**The minimum direct gap of crystals of space group I4/mmm: a targeted search**

The question addressed here is which of 12 crystals of space group I4/mmm has a minimum direct gap of 6.23 eV, within 0.20 eV. The minimum direct gap is calculated with PBE0 in VASP, one candidate at a time. The crystal structures used here had previously been relaxed with r2SCAN.

The table below lists the candidates together with their mean atomic masses, which are already known.

```
candidate   mean atomic mass (u)
Ag5Cl4F                       70
Li3ScCl4F2                    25
Na3ScCl4F2                    29
SrCu2S2                       56
Ba3In2O6                      67
Cu2PbS2                       80
K3ScCl4F2                     34
Sc2GaN3                       34
Pb3Te2S                      151
GaIn2N3                       57
BaCu2Se2                      84
BaCu2S2                       66
```

The choice is guided by earlier results for crystals of space group I4/mmm, in which those with a higher mean atomic mass mostly have a smaller minimum direct gap.

The search begins with Cu2PbS2, which gives 1.63 eV. With the value too low, Li3ScCl4F2 is chosen next for its lower mean atomic mass of 25 u. Its result is 6.83 eV. A straight line through the last two results puts the target at a mean atomic mass of about 31 u. Na3ScCl4F2 comes nearest among those left, at 29 u. It gives 6.54 eV. The result lies above the target. Moving to a higher mean atomic mass, the next candidate is K3ScCl4F2, at 34 u, and it gives 6.31 eV. The result matches the target of 6.23 eV, so this is the crystal that was looked for.